**Selecting one of the crystals of two elements by its band gap**

The search looks among 11 crystals of two elements for one with a band gap of 0.715 eV, within 0.050 eV. Each candidate is calculated in turn with vdW-DF2 in SIESTA. The geometries come from an earlier relaxation with PBE+D3(BJ). The table lists the candidates with their known mean atomic mass.

```
candidate  structure  mean atomic mass (u)
HfS3          P2_1/m                 68.67
CrO3            Ama2                 25.00
TiS2       CdI2 type                 37.33
PtSe2      CdI2 type                117.67
InSe           P-6m2                 96.90
WTe2          Pmn2_1                146.35
GaTe           P-6m2                 98.66
TiSe2      CdI2 type                 68.60
SiP2            Pbam                 30.01
TaS2            R-3m                 81.69
GaSe          P6_3mc                 74.35
```

Among crystals of two elements, a higher mean atomic mass mostly goes with a smaller band gap, according to earlier results. The search made use of this.

The first calculation, for CrO3, gives 1.928 eV.

The result is above the target. So the next candidate has a higher mean atomic mass: InSe, at 96.90 u. It gives 0.203 eV.

A linear estimate from the last two results gives a mean atomic mass of about 75.56 u. The closest remaining crystal is GaSe, at 74.35 u. Its result is 0.682 eV.

The crystal meets the condition. The search took three runs.